### Selecting from crystals that contain gallium by formation energy

I wanted to find which of 15 crystals that contain gallium has a formation energy of -0.5751 eV/atom, within 0.0300 eV/atom, calculating the formation energy for one candidate at a time with r2SCAN in the unnamed plane-wave code.

I start from the volume per atom of the candidates, which earlier calculations have already determined. The values are listed below.

```
candidate    structure  volume per atom (Å³)
GaIn3Sb2P2        Cmm2                 28.67
Al2GaAg3Se6         C2                 24.67
Ga2InBi2P         P3m1                 29.88
GaIn3P4           Pmm2                 24.29
GaPSe2S2            C2                 24.87
Al2Ga3InSb6         Cm                 30.05
NbGaN2            P3m1                 12.49
Ga4Au             Ccce                 18.41
ScGa3O6            R-3                 10.15
YGa3N4              Cm                 12.99
Sr4AlGa3Ge4      P-6m2                 25.00
Ti6Ga2B          P-62m                 15.23
Ga3In5Pd4        P-43m                 20.21
Ga3As2P         Cmc2_1                 21.86
AlGa2In3Sb6       C222                 32.02
```

Earlier results for crystals that contain gallium link the two properties: a larger volume per atom mostly means a higher formation energy. I pick the candidate accordingly. I started with Ga3In5Pd4 and obtained -0.4369 eV/atom. The result is above the target. Next came Ga4Au, with a smaller volume per atom of 18.41 Å³, which gave -0.0610 eV/atom. Against the rule of thumb, Ga4Au moved away from the target. Since the volume per atom does not decide everything, I carried on. Since the value exceeds the target, I took NbGaN2, whose volume per atom is smaller at 12.49 Å³. The result was -0.5575 eV/atom. This crystal is the one I was looking for.